Task: tune the pressure until GaAs (zinc blende) has a volume per atom of 20.6 Å³, within 0.1 Å³. All runs are PET-OMAD-S in UPET. The available settings are limited to 0, 2, 4 and 8 GPa, and the answer must be sought among these.

The first run, at 2 GPa, gives 22.1 Å³. With the value too high and knowing that pressure lowers the volume per atom, we step over to 8 GPa. That run gives 20.6 Å³. Close enough to 20.6 Å³, so we're done.